Among 12 crystals that contain germanium I want to find one with an effective electron mass of 0.132 mₑ, within 0.030 mₑ. The effective electron mass is computed with PBE in Quantum ESPRESSO for one candidate after another. I start from the band gap of the candidates, which is known from earlier calculations:

```
candidate           band gap (eV)
Ti3Pt3SiGe2 (P3m1)            0.9
Mg3ZnGe2Sn2N8 (P1)            1.4
ZrHfTiGeO8 (Pmmm)             1.5
Zn2GeO3 (C2)                  2.0
CsGeI3 (P4/mbm)               0.6
Zr3Ge3N8 (R3)                 1.2
Ge2SiN4 (I-42d)               2.4
TiZn2GeO6 (R3)                2.7
Si2GeSnO8 (Immm)              2.2
CsRbGeF6 (F-43m)              6.0
ZrGeO4 (I-4m2)                2.8
MgZn3Ge2Sn2N8 (P1)            1.0
```

Among crystals that contain germanium, a larger band gap has mostly gone with a larger effective electron mass in earlier results, so I let that steer the search. For Mg3ZnGe2Sn2N8, the first candidate, I find 0.169 mₑ. Since the value lies above the target, I choose a crystal with a smaller band gap. This is Zr3Ge3N8 (1.2 eV), which gives 0.363 mₑ. This goes against the rule of thumb: Zr3Ge3N8 takes me further from the target. So the band gap is not the whole story, and I keep going. Since the value lies above the target, I choose a crystal with a smaller band gap. This is CsGeI3 (0.6 eV), which gives 0.116 mₑ. That meets the target 0.132 mₑ within the tolerance, so the search ends with this crystal.